Among 13 crystals of space group R-3m that contain oxygen, one with a band gap of 0.95 eV, within 0.20 eV, is wanted. Calculations with WC in Elk treat one candidate at a time. The structures used here come from an earlier relaxation with PBEsol. For each candidate, the mean atomic mass is known in advance, as listed below.

```
candidate,mean atomic mass (u)
Na2Li2SO,18
Hf2SiO,100
KLaO2,53
Na2Li2TeO,34
Nb4CNO2,54
CoAgO2,50
LiGaO2,27
Na2Li2SeO,26
LiCoO2,24
KYO2,40
KScO2,29
LiAlO2,16
BaPbO2,94
```

Among crystals of space group R-3m that contain oxygen, a higher mean atomic mass has in earlier results mostly gone together with a smaller band gap. The search draws on this tendency.

The search starts with Nb4CNO2. The result is 0.00 eV.

The result falls short of the target. We therefore turn to Na2Li2TeO, whose mean atomic mass of 34 u is lower. Its value is 0.60 eV.

The straight line through the previous two results points to a mean atomic mass of about 22 u. The nearest candidate left is LiCoO2, whose mean atomic mass is 24 u. The result is 1.04 eV.

With this result the target is met within the tolerance. This crystal is the answer, and the search took three runs.